Target: lattice parameter a of PbBr2 (single layer) equal to 4.449 Å ± 0.005 Å, varying the share of Br replaced by Cl. Method: PET-OMat-S, run in UPET 0.3.1. Runs can be performed at 0, 33.3, 50, 83.3 and 100 %, and at no other setting.

Starting at 83.3 %, the result is 4.402 Å.

Since the result lies below the target and one run fixes no direction, a further run is made at 100 %. It yields 4.386 Å.

From the last two runs a linear estimate gives about 34 %, so the next run is at 33.3 %, the nearest setting to it. It returns 4.449 Å.

With this result the target of 4.449 Å is reached within the tolerance, and the search stops.